This search looks among 11 crystals of space group Im-3m that contain cobalt for a density of 11.521 g/cm³ within 0.200 g/cm³. Candidates are taken one by one, and each is calculated with PET-OMat-S in UPET 0.3.1. We already have the mean atomic mass for each crystal, as follows.

| candidate | mean atomic mass (u) |
|---|---|
| HfAl3Co4 | 61.90 |
| Mn3Co5 | 57.43 |
| CoRu7 | 95.80 |
| Ti4Co3Ni | 53.37 |
| Fe4Co3Pd | 63.32 |
| Co3NiPt4 | 126.98 |
| Ti4FeCo3 | 53.01 |
| MnFe4Co3 | 56.89 |
| Fe4Co3Ni | 57.36 |
| AlGa3Co4 | 58.99 |
| Hf3VCo4 | 102.77 |

For crystals of space group Im-3m that contain cobalt, earlier results suggest that the density is mostly higher where the mean atomic mass is higher. We use this as a guide. Co3NiPt4 is the first candidate. Its result is 15.600 g/cm³. This is too high, so we move to a crystal with a lower mean atomic mass: CoRu7, with 95.80 u. It gives 11.408 g/cm³. The result is within the tolerance, so this is the crystal we were looking for.